Here the pressure serves as the setting to be tuned. The goal is an elastic constant C44 of 25.05 GPa for LiBr (rock salt), within 0.80 GPa, as calculated with PBE in Quantum ESPRESSO 7.5. The available runs cover the settings 0, 5, 10 and 15 GPa. No other setting can be run.

Starting at 0 GPa, the calculation returns 19.26 GPa. The first run was made at an extreme setting. Its result was too low. This left only the settings on one side as candidates. The next choice was 10 GPa, which gave 30.08 GPa. Following a straight line through the two latest results, the target should lie near 5.4 GPa. The run is made at 5 GPa and yields 25.03 GPa. The target was 25.05 GPa, and this result lies within the tolerance. The search therefore ends.